Pressure and the density of Co2Cu (I4/mcm)

PET-OMat-S calculations in UPET locate the pressure that gives Co2Cu (I4/mcm) a density of 8.633 g/cm³, within 0.030 g/cm³. The available runs cover 0, 3, 6, 9 and 12 GPa and no settings in between.

A first calculation at 0 GPa returns 8.478 g/cm³.

The current result is too low, and pressure raises the density. The search therefore tries 6 GPa next and obtains 8.778 g/cm³.

The linear estimate from the last two runs puts the target near 3.1 GPa. We run the closest setting, 3 GPa, and get 8.633 g/cm³.

That result meets the tolerance, and the search ends after three runs.